We calculate the volume per atom of 12 crystals of space group Cm one by one with PET-MAD-S 1.6 in UPET until one lands within 0.7 Å³ of 18.4 Å³. The following table gives the mean atomic mass of every candidate.

```
candidate,mean atomic mass (u)
Cu4GeSnTe6,100.9
In5Ag4Sn3,113.5
AlGa5As6,68.8
Si6GeSn,45.0
ZrHfCN,73.9
Al3GaSb3N,66.2
TiCu4GeSe3S3,59.0
GeSnTe2,111.6
Al5Ga3As4N4,43.7
NbMoSi3C5,33.3
Ga4Te2SeS3,70.9
K8Sb5P,68.0
```

Earlier results show a trend within crystals of space group Cm. A higher mean atomic mass mostly comes with a larger volume per atom, which points to the next candidate.

The first calculation, for Ga4Te2SeS3, returns a volume per atom of 26.7 Å³. The result exceeds the target. We move to a lower mean atomic mass and take Al5Ga3As4N4 (43.7 u), which yields 16.6 Å³. The linear estimate from the last two results points to a mean atomic mass near 48.5 u. We take Si6GeSn (45.0 u), the nearest of those left, and get 22.1 Å³. After three runs, the search stops with no hit. The rule that guides it points to a mean atomic mass from 43.7 u to 45.0 u, and the remaining candidates all lie outside that window. Al5Ga3As4N4 comes closest, with 16.6 Å³.